The aim was to find the biaxial strain in the (0001) plane for which Ba2H3NO6 (P-62m) has a maximum zone-centre phonon frequency without LO shift of 3641.7 cm⁻¹, to a tolerance of 1.0 cm⁻¹. Calculations were carried out with PBEsol in VASP. Runs are available at 0, +1.2, +2.4 and +3.6 % and at no other settings.

The search started at 0 %, where the value obtained was 3667.1 cm⁻¹. An extreme setting was used for the first run, and its value exceeded the target. The remaining candidates therefore all lay to one side of it. Moving to +1.2 % gave 3657.1 cm⁻¹. The last two results, joined by a straight line, point to about +3.0 %. A calculation at the nearest available setting, +3.6 %, gave 3642.1 cm⁻¹. With this value inside the tolerance, the search was concluded.

For reference, the runs described above are summarised below in chronological order.

```
strain (%),"max. phonon at Γ, no LO shift (cm⁻¹)"
0,3667.1
1.2,3657.1
3.6,3642.1
```